## AuSn8Sb (C222): adjusting biaxial strain in the (001) plane to reach a set volume per atom

Goal: a volume per atom of 28.17 Å³ (within 0.02 Å³) for AuSn8Sb (C222), reached by changing the biaxial strain in the (001) plane. Calculations were done with PBE in the unnamed code. Runs were only possible at -2.4, -1.6, -0.8 and 0 %.

Starting at 0 %, we obtained 28.33 Å³. Because stretching a crystal usually gives it more volume and the last result was too high, the next setting followed directly: -1.6 %. Its run gave 28.02 Å³. A straight line through the last two runs reached the target at about -0.83 %. The nearest available setting was -0.8 %, which gave 28.16 Å³. It lay within the tolerance, and the search stopped there.